At what pressure does Mo2PS2 (R-3m) reach a density of 6.272 g/cm³, to within 0.020 g/cm³? Calculations with PBE+D3(BJ) in VASP 6.6.1 answer this. The set of possible runs is fixed: 0, 1.5, 3, 4.5 and 6 GPa.

The search begins with a run at 0 GPa, giving 6.066 g/cm³. So far the result is too low, and we know that pressure raises the density. That points to 1.5 GPa as the next setting. It gives 6.184 g/cm³.

A linear estimate from the last two runs gives about 2.6 GPa. The nearest setting we can use is 3 GPa, and it yields 6.284 g/cm³. The result lies within the tolerance, which ends the search after three runs.